### Searching crystals of three elements for a given effective electron mass

The task is to find a crystal with an effective electron mass of 0.05 mₑ, within 0.01 mₑ, among 11 crystals of three elements. Each candidate is calculated separately with r2SCAN+D4 in the unnamed plane-wave code. The following table gives the minimum direct gap of the candidates. The values come from earlier calculations.

```
candidate          minimum direct gap (eV)
Ba2Cu2O3 (C2/m)                      2.400
MgSbSe3 (R-3)                        1.595
Ag3SI (R3)                           1.434
Na2SO4 (Fddd)                        6.030
CaMg2N2 (P-3m1)                      2.821
In5As2P3 (R3m)                       0.607
Al2TeSe (P-6m2)                      1.740
CaMg2Sb2 (P-3m1)                     2.044
Al5As2P3 (R3m)                       2.735
ZnIn2O4 (spinel)                     1.972
LiAlS2 (P6_3/mmc)                    2.841
```

Among crystals of three elements, a larger minimum direct gap has mostly gone with a larger effective electron mass in earlier results. The search uses this to choose among the candidates.

The first candidate is CaMg2N2. Its effective electron mass comes out as 0.25 mₑ. The result exceeds the target. We therefore turn to MgSbSe3, whose minimum direct gap of 1.595 eV is smaller. Its value is 0.52 mₑ. Contrary to the rule of thumb, MgSbSe3 takes the result further from the target. Other factors besides the minimum direct gap must play a part. We go on. The next candidate, In5As2P3, has a smaller minimum direct gap of 0.607 eV, since the last result was too high. It gives 0.05 mₑ. This meets the target of 0.05 mₑ within the tolerance. The crystal sought has been found after three runs.